## Target band gap for SiO2 (rutile): search over strain along [110] under uniaxial stress

Calculations with G0W0@PBEsol in VASP are used to determine the strain along [110] under uniaxial stress at which the band gap of SiO2 (rutile) equals 7.664 eV, within 0.020 eV. Prior to these calculations, the structures were relaxed with PBE. Runs can be performed at -1.2, 0, +1.2 and +2.4 %, and at no other setting.

Starting at 0 %, the calculation returns 7.787 eV. Too high so far. The direction cannot be inferred from a single run, so the next run is at +2.4 %, with a result of 7.554 eV. The linear estimate from the last two runs is about +1.3 %. The run is made at +1.2 %, the nearest available setting, and gives 7.678 eV. The result agrees with the target of 7.664 eV within the tolerance, so no further runs were made.

For reference, the runs are tabulated below in the order in which they were made.

| strain (%) | band gap (eV) |
|---|---|
| 0 | 7.787 |
| 2.4 | 7.554 |
| 1.2 | 7.678 |